Using PBEsol in Quantum ESPRESSO, we search for the biaxial strain in the (11-20) plane at which the bulk modulus of NaTaN2 (R-3m) comes to 170.27 GPa, allowing a deviation of 1.00 GPa. The calculations cover only the settings -2.4, -1.6, -0.8 and 0 %.

We start the search at 0 %, which gives 143.50 GPa. An extreme setting starts the search, and its result falls short of the target. This leaves candidates on one side only. Among them, −1.6 % comes next and gives 161.07 GPa.

A straight line through the last two runs reaches the target at about −2.44 %. The nearest available setting is −2.4 %, and it gives 170.33 GPa. Here the result reaches the target of 170.27 GPa within the tolerance, and the search ends.

All runs from the preceding discussion appear in the table below in the order of their execution.

| strain (%) | bulk modulus (GPa) |
|---|---|
| 0 | 143.50 |
| −1.6 | 161.07 |
| −2.4 | 170.33 |